For CdCuF4 (P4/mmm), the aim is to find the pressure at which the volume per atom becomes 11.075 Å³, within 0.040 Å³. This was done with LDA, using GPAW 26.7.0. I should say that runs are possible at 0, 3, 6, 9 and 12 GPa and at nothing in between.

The first setting tried was 9 GPa, and it gave 10.449 Å³. The value so far is too low. Since pressure lowers the volume per atom, the next setting belongs on the side that corrects this, so I tried 3 GPa, which gives 10.838 Å³. A straight line through the last two runs reaches the target at about −0.7 GPa. The nearest setting available is 0 GPa, which gave 11.061 Å³. This result is close enough to 11.075 Å³, so no further runs are needed. The search took three runs in total.

I have collected all of these runs in the table below, kept in the order in which they were made.

| pressure (GPa) | volume per atom (Å³) |
|---|---|
| 9 | 10.449 |
| 3 | 10.838 |
| 0 | 11.061 |